# Selecting among crystals that contain carbon by maximum zone-centre phonon frequency without LO shift

We search 11 crystals that contain carbon for a maximum zone-centre phonon frequency without LO shift of 850.2 cm⁻¹, allowing 30.0 cm⁻¹. One candidate at a time is calculated with SevenNet-0 in SevenNet.

The mean atomic mass of each candidate is already known and is listed below.

| candidate | mean atomic mass (u) |
|---|---|
| Mn6InSnC2 (P4/mmm) | 59 |
| ZrSi2C3 (P6_3mc) | 31 |
| Ta2CrC3 (Immm) | 75 |
| NbSiC2 (P-4m2) | 36 |
| Si5C7 (Cm) | 19 |
| ZrWC (P3m1) | 96 |
| Ti4CN3 (C2/m) | 31 |
| Nb4CO3 (Pmmm) | 54 |
| GeCO4 (P2) | 25 |
| RbAuC2N2 (R-3) | 56 |
| Mn2FeSnC (P4/mmm) | 59 |

Among crystals that contain carbon, a higher mean atomic mass mostly goes with a lower maximum zone-centre phonon frequency without LO shift, as earlier results show. The search uses this to pick candidates.

We start with Si5C7 and obtain 1016.3 cm⁻¹. The value exceeds the target. A crystal with a higher mean atomic mass is next, GeCO4 with 25 u, and it gives 1158.3 cm⁻¹. Against the rule of thumb, GeCO4 moved the value away from the target. The mean atomic mass alone does not decide the outcome. To bring the result down, a crystal with a higher mean atomic mass is chosen, namely NbSiC2 at 36 u, and it yields 689.5 cm⁻¹. This is too low, so the next candidate has a lower mean atomic mass: ZrSi2C3, at 31 u. It gives 850.7 cm⁻¹. That meets the tolerance. The search ends here after four runs.